The aim is to find the biaxial strain in the (001) plane at which the mean nearest-neighbour distance of SrTi2PbO6 (P4/mmm) equals 2.105 Å to within 0.002 Å. Calculations were performed with LDA in VASP. Calculations are available only at -2, -1, 0, +1 and +2 %.

Starting at -1 %, the calculation gives 2.083 Å. Because stretching a crystal usually moves its atoms apart and the present value is too low, setting +1 % was taken next. It gave 2.100 Å. Drawing a straight line through the last two points places the target at about +1.6 %. The run at +2 %, the nearest available setting, gives 2.105 Å. This meets the target within the tolerance, so the search terminates.

The runs are collected below in the order in which they were made.

| strain (%) | mean nearest-neighbour distance (Å) |
|---|---|
| -1 | 2.083 |
| 1 | 2.100 |
| 2 | 2.105 |